## Finding the thickness of a film with (0001) faces at which WSn2 (P6_222) reaches a target surface energy

Which thickness of a film with (0001) faces gives WSn2 (P6_222) a surface energy of 1.08 J/m², allowing 0.01 J/m²? The answer comes from calculations with r2SCAN, run in VASP 6.6.1. Runs can only be done at 7.5, 10, 12.5 and 15 Å. Nothing in between is available.

A first run at 12.5 Å gives a value of 0.97 J/m².
This is too low, and a single run does not show which way to go. A second run at 7.5 Å gives 1.08 J/m².
The target of 1.08 J/m² is met within the tolerance, and the search finishes after two runs.